Exercise: finding a target maximum zone-centre phonon frequency without LO shift among crystals of space group P6_3/mmc that contain gold

The task is to find, among 11 crystals of space group P6_3/mmc that contain gold, one with a maximum zone-centre phonon frequency without LO shift of 159.1 cm⁻¹ within 10.0 cm⁻¹. Candidates are calculated one after another using PET-OMat-S in UPET. From previous calculations we already know the volume per atom of each candidate. These values are collected in the following table.

| candidate | volume per atom (Å³) |
|---|---|
| Li2AuP | 15.421 |
| AlAuS2 | 19.893 |
| SrAuAs | 25.505 |
| InNiAu | 17.148 |
| MgAu3 | 17.762 |
| LaGaAu | 23.943 |
| AuCl | 32.075 |
| InAu2 | 19.778 |
| PrCdAu | 24.607 |
| Au2B3 | 12.046 |
| Au | 17.960 |

To guide the choice, we rely on earlier results for crystals of space group P6_3/mmc that contain gold: where the volume per atom is larger, the maximum zone-centre phonon frequency without LO shift is mostly lower. Our first candidate, Au2B3, gives 522.0 cm⁻¹. Too high. A larger volume per atom should help, so SrAuAs is next, with a volume per atom of 25.505 Å³. It gives 150.3 cm⁻¹. That matches the target of 159.1 cm⁻¹ within the tolerance, and the search is complete after two runs.